Here, 15 gallium-doped crystals that contain nitrogen are candidates, and the task is to find one whose change in volume per atom is 3.0 %, within 0.2 %. Change in volume per atom is calculated for each in turn with PBEsol in VASP 6.6.1.

Values of the distance to the site's neighbours from earlier calculations are collected below for all candidates.

| candidate | crystal structure | defect | mean distance to neighbours (Å) |
|---|---|---|---|
| ScN | P6_3/mmc | Ga-doped, cell of 32 atoms | 2.14 |
| AlN | rock salt | Ga-doped, cell of 32 atoms | 2.06 |
| SiGeSnN4 | Cc | Ga-doped, cell of 28 atoms | 1.88 |
| BN | zinc blende | Ga-doped, cell of 54 atoms | 1.78 |
| Y3Sc3InN7 | R3m | Ga-doped, cell of 42 atoms | 2.29 |
| YScInN3 | P3m1 | Ga-doped, cell of 24 atoms | 2.26 |
| Al2In4PN5 | Cm | Ga-doped, cell of 24 atoms | 2.02 |
| Mg2SiGeN4 | P2_1 | Ga-doped, cell of 32 atoms | 1.92 |
| Sc3Ta3Al2N2 | Amm2 | Ga-doped, cell of 30 atoms | 2.94 |
| Si2SnN4 | Pm | Ga-doped, cell of 28 atoms | 1.88 |
| RbYCdN2 | P-4m2 | Ga-doped, cell of 30 atoms | 2.06 |
| Mg2SiSnN4 | C2 | Ga-doped, cell of 32 atoms | 1.94 |
| SiGe4SnN8 | C2/m | Ga-doped, cell of 28 atoms | 1.96 |
| YSc2InN4 | Pmmm | Ga-doped, cell of 32 atoms | 2.22 |
| Si2N2O | Cmc2_1 | Ga-doped, cell of 30 atoms | 1.86 |

For gallium-doped crystals that contain nitrogen, earlier results indicate that the change in volume per atom is mostly smaller where the distance to the site's neighbours is larger, which informs the choice of candidate.

1. The search begins with Ga-doped SiGeSnN4, which gives -1.8 %.
2. Too low. Next comes Ga-doped BN, whose distance to the site's neighbours is smaller at 1.78 Å, and it gives 3.1 %.

Here the result falls within the tolerance, identifying this crystal as the one looked for.